The volume per atom of AgIO4 (I-42m) depends on the biaxial strain in the (001) plane. We look for the biaxial strain in the (001) plane at which it equals 16.825 Å³, within 0.020 Å³. All runs use PBE+D3 in CP2K 2026.2. The calculations are limited to the settings 0, +0.8, +1.6 and +2.4 %.

Step 1: run at +2.4 %. The value is 17.137 Å³. The value so far is too high. We know that stretching a crystal usually gives it more volume. This tells us which side to search. The next setting is +1.6 %, and it gives 16.988 Å³. A linear estimate from the last two runs gives about +0.72 %. The nearest setting we can use is +0.8 %. There the value is 16.836 Å³. This is within the tolerance. The search ends here.

The table below lists all runs described above. They appear in the order in which they were made.

```
strain (%)  volume per atom (Å³)
2.4                       17.137
1.6                       16.988
0.8                       16.836
```